Among 9 crystals of space group I4/mmm, which one reaches a volume per atom of 11.636 Å³ within 0.500 Å³? r2SCAN+D3(BJ) calculations in VASP test one candidate at a time.

The table lists the known mean atomic mass of every candidate.

| candidate | mean atomic mass (u) |
|---|---|
| AgF | 63.43 |
| Mg2ZnN2 | 28.40 |
| Mg2ZnP2 | 35.19 |
| Zn3Cu2Cl2O4 | 41.65 |
| LiF | 12.97 |
| Hf3Te2 | 158.13 |
| I | 126.90 |
| Mg2ZnAs2 | 52.77 |
| Ca4As2O | 46.59 |

Among crystals of space group I4/mmm, a higher mean atomic mass has mostly gone with a larger volume per atom in earlier results, and the search uses this as a guide.

The calculation for I comes first and yields 38.470 Å³. The result is too high. A crystal with a lower mean atomic mass follows, LiF at 12.97 u, and gives 9.558 Å³. A straight line through the last two results puts the target at a mean atomic mass of about 21.16 u. Of the crystals left, Mg2ZnN2 comes nearest (28.40 u) and gives 11.646 Å³. This is the crystal that was looked for, and the search stops here.